Target: a formation energy of -0.421 eV/atom ± 0.070 eV/atom. Candidates: 11 crystals of four elements. Method: PBE, Quantum ESPRESSO, one candidate per run.

For each candidate the mean atomic mass is known in advance. The table gives these values.

```
candidate   structure  mean atomic mass (u)
LiScMn2O4        Pmmm                 28.22
Cs2BiPO4           C2                 71.22
Ga3InSbP3        Pmm2                 67.33
TiCoPt2Si4         Pm                 76.16
NaBiCl2F2        P4mm                 56.81
V4Co4SiSn3      P-43m                 68.64
ZrSnPb2O6          Cm                 72.03
Ti3MoSi3Ge         Pm                 49.55
RbYV2O6        P4/mmm                 37.23
TiVCo2Si2      Pmc2_1                 45.47
Ga3In3Sb5N         Cm                 98.04
```

Within crystals of four elements, the mean atomic mass and the formation energy have so far tended to rise together, those with a higher mean atomic mass mostly having a higher formation energy. This informs the selection. The calculation of RbYV2O6, as first candidate, yields -2.519 eV/atom. Since the value lies below the target, TiCoPt2Si4 is chosen for its higher mean atomic mass of 76.16 u. Its result is -0.537 eV/atom. This is too low, so a crystal with a higher mean atomic mass is taken next: Ga3In3Sb5N, with 98.04 u. It gives -0.022 eV/atom. No crystal was found to meet the target of -0.421 eV/atom. According to the rule governing the search and the values obtained so far, the required mean atomic mass lies between 76.16 u and 98.04 u, and none of the untried candidates lies within that span. Closest recorded value: -0.537 eV/atom, for TiCoPt2Si4.